Problem: find the pressure at which the minimum optical phonon frequency of CuAgCl2 (P3m1) reaches 28.5 cm⁻¹ within 1.0 cm⁻¹. The minimum optical phonon frequency is calculated with GFN1-xTB in tblite. The set of permitted settings is restricted to 0, 2, 4 and 6 GPa.

The search begins at 0 GPa, where the value obtained is 40.9 cm⁻¹. An extreme setting was used first and gave a value above the target. The search is thus confined to the settings on the opposite side, of which 4 GPa is taken next. It yields 28.6 cm⁻¹. The result lies within the tolerance, so the search ends here.